We look for the crystal among 11 crystals that contain zinc whose effective electron mass is 0.165 mₑ, within 0.010 mₑ, and calculate the effective electron mass of one candidate at a time with PBEsol in VASP 6.6.1. The table below collects the band gap of every candidate, taken from earlier calculations.

| candidate | structure | band gap (eV) |
|---|---|---|
| ZnAg6Cl8 | Fm-3m | 1.0 |
| ZnCdSi2O6 | C2/c | 2.6 |
| Mg3Zn4HgS8 | R3m | 1.8 |
| Zn4TeSe3 | P3m1 | 0.5 |
| LiZnN | P2_1/c | 0.4 |
| MgZnBeTe3 | P3m1 | 1.8 |
| Mg2ZnHgSe4 | Cm | 0.9 |
| Zn5TeSe2S2 | I-4m2 | 1.1 |
| Zn2TeSe | Pmn2_1 | 0.8 |
| ZnHgSiSe2S2 | C2 | 1.0 |
| Sc2ZnO4 | spinel | 3.0 |

The choice follows a trend from earlier results for crystals that contain zinc: those with a larger band gap mostly have a larger effective electron mass. We begin with Sc2ZnO4 and obtain 0.427 mₑ. Since the value is too high, the search moves to Zn5TeSe2S2, whose band gap is smaller at 1.1 eV. Its result is 0.110 mₑ. Too low, so we pick a crystal with a larger band gap. The choice is Mg3Zn4HgS8, at 1.8 eV, which gives 0.169 mₑ. This crystal fits the target of 0.165 mₑ, and the search concludes after three runs in total.